The question addressed was at which biaxial strain in the (001) plane the volume per atom of HfTa2Nb4N7 (Cm) attains 10.962 Å³, within 0.010 Å³. It was answered by PET-MAD-S 1.6 calculations performed with UPET. The accessible settings are restricted to -0.5, 0, +0.5 and +1 %, and no runs are possible at any other value.

The starting point was +1 %, for which 11.092 Å³ was found.

So far the result is too high. It is known that stretching a crystal usually gives it more volume. Accordingly, 0 % is chosen as the next setting, and 10.957 Å³ is obtained.

The tolerance is met, and the search is concluded with two runs in total.